Determination of the pressure that yields a target elastic constant C12 in ZnS (zinc blende)

This section determines the pressure at which the elastic constant C12 of ZnS (zinc blende) equals 84.6 GPa to within 2.0 GPa, using PET-OMAD-S calculations in UPET. The set of settings at which runs are possible is limited to 0, 2.5, 5, 7.5 and 10 GPa.

A first calculation at 0 GPa gives 62.4 GPa. The search began at an extreme of the available settings. The value obtained there was too low, which leaves only settings on one side. Of these, 5 GPa is taken next and gives 85.8 GPa.

This value meets the target of 84.6 GPa within the tolerance, and no further run is needed. Interpolation between the runs places the setting for exactly 84.6 GPa at about 4.74 GPa.